The pressure is varied until the mean nearest-neighbour distance of CoSi2 (fluorite) comes to 2.28 Å, within 0.01 Å. The runs use PW91 in VASP. The available settings are 0, 3, 6 and 12 GPa, and no others can be run.

At 0 GPa, the first value is 2.32 Å. So far the result is too high. It is known that pressure usually brings the atoms closer together. This points to 3 GPa as the next setting, which gives 2.31 Å.

A linear estimate from the last two runs points to about 12.0 GPa. The closest setting on offer is 12 GPa. It gives 2.28 Å. This result is close enough to the target, so no further run is needed.